Calculations with PBE in VASP 6.6.1 were run to find the biaxial strain in the (001) plane that brought the volume per atom of LuTaSi2O8 (I-4) to 10.07 Å³ within 0.02 Å³. Only the settings -1.2, 0, +1.2 and +2.4 % were available for runs.

At 0 %, the initial run yielded 9.94 Å³. It was known that stretching a crystal usually gives it more volume. As the current value was too low, the search moved to +2.4 %, which gave 10.20 Å³. A straight line through the last two runs reached the target at about +1.2 %. The nearest available setting was +1.2 %, which gave 10.07 Å³. That value lay within the tolerance, and the search was closed.